The task here is to pick out, from 14 crystals of three elements, one with a bulk modulus of 276 GPa to within 8 GPa. The bulk modulus is calculated one crystal after another, using PET-OMat-S in UPET. We already have the volume per atom for all candidates from earlier calculations:

| candidate | structure | volume per atom (Å³) |
|---|---|---|
| Al2NiPt | P2_1 | 13.670 |
| Cr3Mo3Pb2 | R32 | 16.350 |
| Ti2CrB2 | P4/mbm | 10.716 |
| ZrTiCu | P4/nmm | 17.487 |
| Ir4Si3Ge | Pm | 14.935 |
| Zn2HgTe3 | I-4m2 | 31.846 |
| Ag3Au2Bi | R32 | 19.971 |
| ThBiTe | P4/nmm | 31.535 |
| FeCo2Si6 | P-3m1 | 12.934 |
| TiAgPt2 | P-6m2 | 16.220 |
| HfVN2 | P-6 | 10.998 |
| Ti5Nb2N7 | C2/m | 10.030 |
| Cd4HgTe5 | Imm2 | 36.494 |
| HfCrAs4 | Cm | 17.842 |

For crystals of three elements, previous results show the bulk modulus is mostly lower where the volume per atom is larger. We use this to pick the next candidate.

Candidate 1 is FeCo2Si6, with a bulk modulus of 143 GPa. That's too low, so next is a crystal with a smaller volume per atom: Ti5Nb2N7, at 10.030 Å³. It gives 275 GPa. This result fits, so this crystal is the answer and the search ends.